# Search over pressure for a target density in LaScSi2O7 (C2)

This section describes a search for the pressure that brings the density of LaScSi2O7 (C2) to 4.61 g/cm³, within a tolerance of 0.03 g/cm³. All runs used PBEsol in VASP 6.6.1. Only the settings 0, 4, 8, 12 and 16 GPa are accessible in these calculations.

At 0 GPa, the first calculation yields 4.19 g/cm³.

Our value is too low. We know that pressure raises the density, so the next setting to try is 8 GPa, and it yields 4.45 g/cm³.

Fitting a straight line to the last two points gives an estimate of about 12.9 GPa. The next run is at the nearest available setting, 12 GPa, and gives 4.60 g/cm³.

That result lies within the tolerance, so the search stops after three runs.